We want to find the biaxial strain in the (001) plane at which the mean nearest-neighbour distance of CsF (rock salt) reaches 3.003 Å, within 0.006 Å. To answer this, we run r2SCAN calculations in GPAW. Only the following settings can be computed: -3, -2, -1 and 0 %.

A first run at 0 % gives a value of 3.014 Å. The result is too high. Physics helps with the next choice here: stretching a crystal usually moves its atoms apart. Following this, we move to -2 %, which gives 2.954 Å. With the target between the results at -2 % and 0 %, the next setting is -1 %, which lies between them. There the value is 2.984 Å. At this point the search stops. The results for -1 % and 0 %, two adjacent settings, enclose the target of 3.003 Å, but neither is within the tolerance, and no setting lies between them. Of the two, 0 % comes closest with 3.014 Å. Interpolating linearly, one would expect the target near -0.4 %.